## Finding the strain along [010] under uniaxial stress that gives GaIn2N3 (Pm) a target density

Target: a density of 6.42 g/cm³ ± 0.01 g/cm³ for GaIn2N3 (Pm). The setting varied is strain along [010] under uniaxial stress, and each run is a PET-OMat-S calculation in UPET. The available settings are limited to -2.4, -1.2, 0, +1.2 and +2.4 %.

The first run, at −1.2 %, gives 6.53 g/cm³. The current value is too high, and stretching a crystal usually lowers its density. The search therefore continued with +1.2 %, which produced 6.45 g/cm³. On a straight-line estimate the target falls at about +2.1 %, so the next run is at the nearest setting, +2.4 %. It gives 6.42 g/cm³. The value is accepted, being within the tolerance, and the search ends.

For reference, the runs are summarised below in the order in which they were performed.

<table>
<tr><th>strain (%)</th><th>density (g/cm³)</th></tr>
<tr><td>−1.2</td><td>6.53</td></tr>
<tr><td>1.2</td><td>6.45</td></tr>
<tr><td>2.4</td><td>6.42</td></tr>
</table>